Which biaxial strain in the (001) plane gives SnO2 (P4_2/mnm) the desired volume per atom

We ask at which biaxial strain in the (001) plane the volume per atom of SnO2 (P4_2/mnm) reaches 12.05 Å³, within 0.02 Å³. PBEsol calculations in VASP 6.6.1 answer this. Calculations are available only at -1, 0, +1 and +2 %.

At 0 %, the result is 12.21 Å³.

So far the value is too high. The next setting is -1 %, chosen because stretching a crystal usually gives it more volume. It gives 12.06 Å³.

This is within the tolerance of the target, so the search stops.